Here's the question: at which pressure does the mean nearest-neighbour distance of LiZnP (half-Heusler) reach 2.4144 Å, to within 0.0050 Å? We answer it with PBEsol calculations in VASP 6.6.1. The runs available to us cover 0, 4, 8 and 12 GPa, and nothing in between.

Our first run is at 8 GPa, and it returns 2.3820 Å. We are too low at this point. The physics helps here: pressure usually brings the atoms closer together. So we move to 0 GPa, and that gives 2.4568 Å. A linear estimate from the last two runs points to about 4.5 GPa. Taking the nearest available setting, 4 GPa, we get 2.4156 Å. Here the result is inside the tolerance, and the search is done after three runs.